**A screen of gallium-doped crystals for a chosen change in volume per atom**

The aim was to identify which of 12 gallium-doped crystals had a change in volume per atom of 1.3 % within 0.1 %. Candidates were calculated one after the other with PBE in Quantum ESPRESSO. The distance to the site's neighbours of each candidate, known from earlier calculations, is listed below.

```json
[
  {"candidate": "Sn5C3", "crystal structure": "P-43m", "defect": "Ga-doped, cell of 32 atoms", "mean distance to neighbours (Å)": 2.4978},
  {"candidate": "Hf2SiSnO8", "crystal structure": "I-4m2", "defect": "Ga-doped, cell of 48 atoms", "mean distance to neighbours (Å)": 1.8467},
  {"candidate": "AlInCdO4", "crystal structure": "R3m", "defect": "Ga-doped, cell of 28 atoms", "mean distance to neighbours (Å)": 1.9846},
  {"candidate": "Zn3HgSeS3", "crystal structure": "P3m1", "defect": "Ga-doped, cell of 32 atoms", "mean distance to neighbours (Å)": 2.4876},
  {"candidate": "CuAgHgI4", "crystal structure": "P222", "defect": "Ga-doped, cell of 28 atoms", "mean distance to neighbours (Å)": 2.8453},
  {"candidate": "Sc2Si2O7", "crystal structure": "C2/m", "defect": "Ga-doped, cell of 33 atoms", "mean distance to neighbours (Å)": 1.8412},
  {"candidate": "ZnHgTeS", "crystal structure": "Pmm2", "defect": "Ga-doped, cell of 32 atoms", "mean distance to neighbours (Å)": 2.5283},
  {"candidate": "CaCdO2", "crystal structure": "P4/mmm", "defect": "Ga-doped, +3.6% biaxial strain in the (001) plane, cell of 32 atoms", "mean distance to neighbours (Å)": 2.1375},
  {"candidate": "Si2GeC3", "crystal structure": "P3m1", "defect": "Ga-doped, cell of 24 atoms", "mean distance to neighbours (Å)": 2.0517},
  {"candidate": "Si3Ge", "crystal structure": "R-3m", "defect": "Ga-doped, cell of 32 atoms", "mean distance to neighbours (Å)": 2.4057},
  {"candidate": "ZrMnO3", "crystal structure": "R3c", "defect": "Ga-doped, cell of 40 atoms", "mean distance to neighbours (Å)": 2.0753},
  {"candidate": "Al2Pt", "crystal structure": "antifluorite", "defect": "Ga-doped, cell of 24 atoms", "mean distance to neighbours (Å)": 2.5952}
]
```

Earlier results for gallium-doped crystals showed that those with a larger distance to the site's neighbours mostly had a smaller change in volume per atom. This trend guided the choice of candidates. The search started with Ga-doped Si3Ge and obtained 0.1 %. The result fell short of the target, so a candidate with a smaller distance to the site's neighbours was calculated next. For Ga-doped Si2GeC3, with 2.0517 Å, the result was 1.2 %. The result met the target of 1.3 % within the tolerance, and this crystal was taken as the one sought.